For CaHf2W2S6 (P4/mmm), the pressure is adjusted until the calculated lattice parameter c lies within 0.0300 Å of 8.3974 Å. All runs use CHGNet 0.3.0 in the chgnet package. Runs can be performed at 0, 5, 10 and 15 GPa, and at no other setting.

Run 1: at 0 GPa, result 8.9095 Å.

It is known that pressure usually shortens the lattice parameters. With the present value too high, the next run uses 10 GPa and gives 8.3947 Å.

The deviation from 8.3974 Å is within the tolerance. The search is complete after two runs.